We searched 15 films that contain arsenic for an ionisation energy of 5.01 eV within 0.10 eV, calculating one candidate at a time with HSE06 in VASP 6.6.1. These calculations use structures relaxed with PBEsol.

The band gap of each candidate is known from earlier calculations and listed below.

| candidate | crystal structure | film | band gap (eV) |
|---|---|---|---|
| In4AsP3(11-20) | – | 10 Å, As at the surface | 1.590 |
| Al3InBi3As(010) | Cm | 8.9 Å | 1.087 |
| Al3SbAs2(100) | Imm2 | 8.3 Å | 1.693 |
| In3As2P(11-20) | P3m1 | 4.3 Å | 2.256 |
| BiAsO4(001) | I4_1/a | 5.8 Å | 4.010 |
| Ga3SbAsP(010) | Imm2 | 4.1 Å | 1.640 |
| In5Sb2As3(110) | – | 11 Å, Sb at the surface | 1.025 |
| Ga3Sb2As(100) | I-4m2 | 8.5 Å | 1.138 |
| GaInAs2(11-20) | P3m1 | 8.3 Å | 1.933 |
| In3SbAs2(110) | – | 13 Å, Sb at the surface | 0.974 |
| CdSnAs2(110) | I-42d | 4.3 Å | 1.677 |
| Al4GaAs5(100) | I-4 | 13.5 Å | 1.093 |
| Ga3SbAs2(100) | I-4m2 | 6.2 Å | 0.345 |
| AlInAsP(11-20) | P3m1 | 8.2 Å | 2.346 |
| NaAsF6(001) | Fm-3m | 4.0 Å | 7.848 |

Earlier results show that, for films that contain arsenic, the ionisation energy is mostly higher when the band gap is larger. This guides which candidate comes next. The search begins with In3As2P(11-20), at 5.56 eV. Since the value is too high, we pick Al3SbAs2(100) with its smaller band gap (1.693 eV) and obtain 5.66 eV. Al3SbAs2(100) took the value further from the target despite its band gap, so the rule of thumb has limits here. We continue. Since the value is too high, we pick In5Sb2As3(110) with its smaller band gap (1.025 eV) and obtain 4.84 eV. The last two results, joined by a straight line, suggest a band gap of roughly 1.163 eV. The remaining candidate nearest to it, Ga3Sb2As(100) at 1.138 eV, yields 4.95 eV. The result is within tolerance, so this is the crystal sought, and the search ends after four runs.